This section finds the strain along [100] under uniaxial stress at which the volume per atom of Bi4AsIO4 (C2/m) comes to 19.446 Å³, within 0.010 Å³, using calculations with PBEsol+D3(BJ) in SIESTA. Calculations are available only at 0, +0.75, +1.5 and +2.25 %.

The first run, at +0.75 %, gives 19.282 Å³. The value found up to this point is too low. Stretching a crystal usually gives it more volume, so the search moves to +1.5 %, where the result is 19.361 Å³. On a straight line through the last two runs, the target falls at roughly +2.31 %. The next run is therefore at +2.25 %, which gives 19.441 Å³. That is close enough to the target of 19.446 Å³, and the search stops here.